Tuning the lattice parameter a of MgTi2NiO6 (R3) by pressure

At which pressure does the lattice parameter a of MgTi2NiO6 (R3) come to 4.977 Å, within 0.003 Å? We answer this with PBEsol calculations in VASP 6.6.1. Calculations are available only at 0, 2.5, 5 and 7.5 GPa.

The first run, at 0 GPa, gives 5.019 Å. It is known that pressure usually shortens the lattice parameters. As the result was too high, the search moved to 2.5 GPa and obtained 5.001 Å. A straight line through the last two runs reaches the target at about 5.8 GPa. The nearest available setting, 5 GPa, gives 4.984 Å. We continue in the same direction to 7.5 GPa, since the previous step did not go far enough. This gives 4.969 Å. Between 5 GPa and 7.5 GPa, two adjacent settings, the result passes through 4.977 Å without either run falling within the tolerance. The search thus ends without a match. The nearest result, 4.984 Å, belongs to 5 GPa, and interpolation places the target at about 6.2 GPa.

All runs are collected in the table below, in the order of execution.

\begin{tabular}{lr}
\hline
pressure (GPa) & a (Å) \\
\hline
0 & 5.019 \\
2.5 & 5.001 \\
5 & 4.984 \\
7.5 & 4.969 \\
\hline
\end{tabular}